We look for the biaxial strain in the (0001) plane that gives Si3Ge4Sn (P3m1) a mean nearest-neighbour distance of 2.4828 Å, within 0.0020 Å. Each run is a PBE calculation in GPAW. Runs were possible at a fixed set of settings only. These were 0, +1.2, +2.4 and +3.6 %.

The first run is at 0 %. It gives 2.4636 Å.

The search tries +2.4 % next and gets 2.4840 Å. The reason for this choice is simple. The value was too low, and stretching a crystal usually moves its atoms apart. The target is reached, and the search ends after two runs.